Finding the biaxial strain in the (0001) plane that gives Al2O3 (R-3c) a chosen density

Using SevenNet-0 in SevenNet 0.13.0, we vary the biaxial strain in the (0001) plane for Al2O3 (R-3c) until its density comes to 4.034 g/cm³, within 0.009 g/cm³. The set of possible settings is limited to -3, -2, -1 and 0 %.

The search begins with a run at 0 %, which gives 3.867 g/cm³.

The value so far is too low. Since stretching a crystal usually lowers its density, the next run uses -2 %, which gives 3.981 g/cm³.

A straight line through the last two runs reaches the target at about -2.9 %. The nearest available setting is -3 %, which gives 4.038 g/cm³.

That is close enough to the target of 4.034 g/cm³, and the search stops.